# The biaxial strain in the (0001) plane that gives InN (wurtzite) a chosen phonon-limited electron mobility at 300 K in the strained plane

The search varies the biaxial strain in the (0001) plane until the phonon-limited electron mobility at 300 K in the strained plane of InN (wurtzite) matches 5561.78 cm²/(V s) within 20.00 cm²/(V s), using PBEsol in Quantum ESPRESSO 7.5. Mobilities combine HSE06 bands (VASP) with GGA electron–phonon couplings (Quantum ESPRESSO). Runs are possible at -1.2, 0, +1.2 and +2.4 % only.

The first run, at 0 %, gives 5155.63 cm²/(V s).

The value is too low, and a single run gives no direction, so the next run uses +2.4 %. It yields 5568.41 cm²/(V s). With this result inside the tolerance, the search concludes after two runs.